## Crystals that contain nitrogen screened by effective hole mass

We look for an effective hole mass of 0.538 mₑ, within 0.030 mₑ, among 10 crystals that contain nitrogen. The effective hole mass is calculated with r2SCAN in GPAW, one candidate at a time. Before these calculations, the structures had been relaxed with PBEsol. From earlier calculations, each candidate has a known minimum direct gap. The table collects them.

| candidate | minimum direct gap (eV) |
|---|---|
| Y3Sc2InN6 (P2/m) | 1.0 |
| Al2GaN3 (Immm) | 3.6 |
| YGa4BN6 (P3m1) | 2.2 |
| ScAlGa2N4 (P-4m2) | 3.1 |
| GaIn2BN4 (Pm) | 1.1 |
| Sc5AlN6 (Cm) | 2.0 |
| YGa2InN4 (P-42m) | 1.8 |
| Al2PN (Cm) | 1.0 |
| Ga5In3N8 (Pm) | 1.2 |
| AlGa4InN6 (Cm) | 2.1 |

Earlier results for crystals that contain nitrogen link the two properties: a larger minimum direct gap mostly comes with a larger effective hole mass. This holds for crystals that contain nitrogen, and we use it to guide the choice.

Our first calculation is for Sc5AlN6. It gives 0.383 mₑ. The result is too low. We move to a larger minimum direct gap and take YGa4BN6 (2.2 eV). It gives 1.121 mₑ. A straight line through the last two results puts the target at a minimum direct gap of about 2.0 eV. Of the crystals left, AlGa4InN6 comes nearest, at 2.1 eV. It gives 0.563 mₑ. The search is over after three runs: this crystal is the one we were looking for.